# Finding the strain along the line at right angles to a shortest lattice vector under uniaxial stress that gives W2Se3S (single layer) the wanted band gap

For W2Se3S (single layer), we search for the strain along the line at right angles to a shortest lattice vector under uniaxial stress that gives a band gap of 2.02 eV, within 0.01 eV. Each run uses GFN1-xTB in tblite. The workflow accepts only -0.8, 0, +0.8 and +1.6 % as settings, so the answer has to come from this list.

We begin with 0 %, which gives 2.08 eV. The value is too high. With only one run we cannot tell the direction, so a second run at +0.8 % follows and gives 2.02 eV. With this result inside the tolerance, the search is complete.